Which of 12 crystals that contain aluminium has a minimum direct gap of 2.7 eV, within 0.1 eV? We answer this by calculating candidates one by one with PBE+D3 in GPAW 26.7.0. Before these calculations, all structures were relaxed with PBE+D3(BJ). We already know the mean atomic mass of every candidate, as the table below shows.

\begin{tabular}{lr}
\hline
candidate & mean atomic mass (u) \\
\hline
Al6PN5 (P-6m2) & 22 \\
AlB3N4 (Imm2) & 14 \\
Al2SbBr (Cm) & 64 \\
AlB2N3 (Amm2) & 15 \\
Al4Se3S (P3m1) & 47 \\
Al6Se5S (Cm) & 49 \\
Al2GaInSe6 (Cm) & 71 \\
AlBPN (P-6m2) & 21 \\
Al4TeSe2S (P3m1) & 53 \\
AlHO2 (Cmc2\_1) & 15 \\
AlB3P4 (Imm2) & 23 \\
Al4Te2SeS (P3m1) & 59 \\
\hline
\end{tabular}

Earlier results for crystals that contain aluminium show that those with a higher mean atomic mass mostly have a smaller minimum direct gap. This guides the choice of the next candidate.

The first candidate is Al6PN5, and its minimum direct gap comes out as 1.5 eV.

This is too low, so we turn to a crystal with a lower mean atomic mass: AlB3N4, with 14 u. It gives 3.0 eV.

The value lies above the target, so the next candidate should have a higher mean atomic mass. We choose AlBPN (21 u) and obtain 0.9 eV.

Being below the target, this points to a lower mean atomic mass, so we try AlB2N3 at 15 u. It yields 2.7 eV.

It matches the target of 2.7 eV, and the search stops with this crystal.